This experiment searches 12 films that contain silicon for a work function of 3.6 eV, allowing 0.1 eV either way. Each candidate is calculated separately with PBE, using the unnamed plane-wave code. The following values of mean nearest-neighbour distance come from earlier calculations on the candidates.

```json
[
  {"candidate": "ZrTiSi2(010)", "crystal structure": "Pmn2_1", "film": "13.5 Å", "mean nearest-neighbour distance (Å)": 2.5232},
  {"candidate": "Ni2PdIrSi4(010)", "crystal structure": "–", "film": "12 Å, Pd at the surface", "mean nearest-neighbour distance (Å)": 2.3478},
  {"candidate": "W2MoSi6(001)", "crystal structure": "C2/m", "film": "8.9 Å", "mean nearest-neighbour distance (Å)": 2.5315},
  {"candidate": "Ir3Si2C(100)", "crystal structure": "–", "film": "8 Å, C at the surface", "mean nearest-neighbour distance (Å)": 2.2027},
  {"candidate": "HfSi(100)", "crystal structure": "Pnma", "film": "6.9 Å", "mean nearest-neighbour distance (Å)": 2.5446},
  {"candidate": "NbReSi(10-10)", "crystal structure": "P-62m", "film": "6.0 Å", "mean nearest-neighbour distance (Å)": 2.5315},
  {"candidate": "Ta2NbSi2Ge4(001)", "crystal structure": "C222", "film": "6.7 Å", "mean nearest-neighbour distance (Å)": 2.6624},
  {"candidate": "ZrHfSi2(010)", "crystal structure": "–", "film": "11 Å, Zr at the surface", "mean nearest-neighbour distance (Å)": 2.5741},
  {"candidate": "HfTiSi4(110)", "crystal structure": "F222", "film": "4.3 Å", "mean nearest-neighbour distance (Å)": 2.4730},
  {"candidate": "ZrTaIr2Si2(100)", "crystal structure": "Pmn2_1", "film": "3.9 Å", "mean nearest-neighbour distance (Å)": 2.5012},
  {"candidate": "WSiC2(11-20)", "crystal structure": "P6_3mc", "film": "4.7 Å", "mean nearest-neighbour distance (Å)": 1.8810},
  {"candidate": "NiPdSi2(100)", "crystal structure": "Pmn2_1", "film": "8.5 Å", "mean nearest-neighbour distance (Å)": 2.3141}
]
```

For films that contain silicon, earlier results suggest that the mean nearest-neighbour distance and the work function mostly move in opposite directions. Candidates with a larger mean nearest-neighbour distance are therefore expected to have a smaller work function.

ZrTiSi2(010) is calculated first, and its work function is 2.6 eV. The value is too low, so the search turns to a smaller mean nearest-neighbour distance: Ir3Si2C(100), at 2.2027 Å, gives 5.2 eV. From the last two points, a straight line suggests a mean nearest-neighbour distance of about 2.3999 Å. Among those left, Ni2PdIrSi4(010) is closest at 2.3478 Å. Its result is 4.2 eV. Joining the last two results by a straight line gives a mean nearest-neighbour distance of roughly 2.4349 Å for the target. The nearest candidate left is HfTiSi4(110) (2.4730 Å), and it gives 3.6 eV. This crystal is the one that was looked for, so the search ends here.